# Candidates among crystals of space group Pmm2 that contain nitrogen for a required bulk modulus

Among 11 crystals of space group Pmm2 that contain nitrogen, a crystal with a bulk modulus of 356.4 GPa (tolerance 10.0 GPa) is sought. Candidates are calculated one after the other with PBEsol using VASP 6.6.1.

The table below lists the candidates together with their formation energy, as obtained in earlier calculations.

| candidate | formation energy (eV/atom) |
|---|---|
| Al4As3N | −0.5081 |
| VWN2 | −0.9144 |
| TiMoN2 | −1.2934 |
| HfTi2MoN4 | −1.5412 |
| VMoN2 | −0.9940 |
| AlBAsN | −0.2980 |
| MgGa2GeN4 | −0.5924 |
| NbMoN2 | −0.9732 |
| CrMoN2 | −0.6070 |
| In6As4PN | −0.0983 |
| Al4SbPN2 | −0.5497 |

For crystals of space group Pmm2 that contain nitrogen, a lower bulk modulus has mostly been found together with a higher formation energy in earlier results, and candidates are chosen on this basis.

The first crystal calculated is In6As4PN, with a bulk modulus of 63.8 GPa. Too low a value calls for a lower formation energy, and VMoN2, with −0.9940 eV/atom, is calculated next, yielding 368.2 GPa. By a straight line through the last two points, the target lies near a formation energy of −0.9593 eV/atom. NbMoN2, with −0.9732 eV/atom, comes closest and gives 358.3 GPa. The crystal looked for is thus identified, its result matching the target of 356.4 GPa.